At which share of Y replaced by Lu does the lattice parameter c of Y2O3 (R-3c) reach 15.1343 Å, within 0.0200 Å? To answer this I ran calculations with MACE-MPA-0+D3(BJ) in MACE 0.3.16. As it stands, we can compute results at 0, 25, 50, 75 and 100 % and at no other settings.

The first run, at 75 %, gave 14.8593 Å. This value is too low. As one run does not show which way to go, I tried 25 % next, which gave 15.0472 Å.

The last two runs, joined by a straight line, suggest about 2 %. At 0 %, the nearest setting available, the result was 15.1478 Å. With this result the target is met within the tolerance, after three runs.